Finding the thickness of a film with (10-10) faces that gives AlN (wurtzite) a chosen electron affinity

For AlN (wurtzite), we look for the thickness of a film with (10-10) faces that gives an electron affinity of 2.75 eV, to within 0.01 eV. Each run is a revTPSS calculation in VASP. The crystal structures used here had been relaxed beforehand with PBEsol. The choice is restricted to 8.1, 10.8, 13.5 and 16.2 Å, since these are the only settings at which a run can be made.

Starting at 13.5 Å, we find 2.79 eV.

The value is too high, but from one run we cannot tell the direction. So we try 16.2 Å, which gives 2.75 eV.

The search is finished, since this value is close enough to 2.75 eV. It took two runs.